We want the mean nearest-neighbour distance of K2SnTe3 (Cmce) at 3.0387 Å, within 0.0010 Å. Calculations with PBE in GPAW tell us which biaxial strain in the (010) plane achieves this. Runs are available at -2.25, -1.5, -0.75 and 0 % and at no other setting, so the answer must be one of these.

We start with 0 % and obtain 3.0593 Å. The value so far is too high. Since stretching a crystal usually moves its atoms apart, we move to -0.75 %, which gives 3.0537 Å. The last two runs, joined by a straight line, put the target at about -2.76 %. We take -2.25 % as the nearest setting and find 3.0394 Å. This result meets the target within the tolerance, and the search ends.